The goal is to find the biaxial strain in the (10-10) plane that brings the density of Si3Ge (P3m1) to 3.11 g/cm³, with a tolerance of 0.01 g/cm³. Each run is a Tersoff calculation in LAMMPS 22 Jul 2025. The available runs cover -2, -1, 0, +1 and +2 %, and no other settings.

The first run, at -2 %, gives 3.24 g/cm³. So far the value is too high. Since stretching a crystal usually lowers its density, the next run uses -1 %, which gives 3.20 g/cm³.

A linear estimate based on the last two runs points to about +1.3 %. We take the nearest available setting, +1 %, which gives 3.11 g/cm³. That is close enough to the target of 3.11 g/cm³, and we stop after three runs.

Here are all of these runs together, in the order we carried them out.

```
strain (%)  density (g/cm³)
-2                     3.24
-1                     3.20
1                      3.11
```